Matching a desired minimum direct gap within a set of crystals that contain gallium

In this example we ask which of 14 crystals that contain gallium has a minimum direct gap of 2.71 eV, within 0.10 eV. The minimum direct gap is calculated for one candidate at a time, using LDA in GPAW. All structures had been relaxed beforehand, using PBE+D3(BJ).

For every candidate the mean atomic mass is already known, as listed in the following table.

```
candidate           mean atomic mass (u)
Ga6In2Se5S3 (P3m1)                 71.19
GaInS2 (P3m1)                      62.17
GaS (R3m)                          50.89
AlGa2B3N6 (Amm2)                   23.57
Ga2InSe2S (Cm)                     74.04
Ga3InSe4 (Cm)                      79.98
GaAgBr4 (C2/m)                     82.87
Ga2SeS (P3m1)                      62.62
GaSe (P6_3/mmc)                    74.35
AlGaCl6 (C2)                       38.68
GaIn3Se3S (P3m1)                   85.39
Ga2TeSe (P-3m1)                    86.50
LiGaNCl (R3m)                      31.53
GaB3P2N2 (Pmm2)                    24.01
```

To choose among the candidates, we can draw on earlier results for crystals that contain gallium. In these, crystals with a higher mean atomic mass mostly have a smaller minimum direct gap.

For the first run we choose GaIn3Se3S, and obtain 0.26 eV. Since the value is too low, the next candidate should have a lower mean atomic mass. We take LiGaNCl (31.53 u) and find 2.26 eV. The result lies below the target. We therefore turn to AlGa2B3N6, which has a lower mean atomic mass of 23.57 u, and obtain 2.71 eV. This is the crystal we were looking for, and the search ends here after three runs.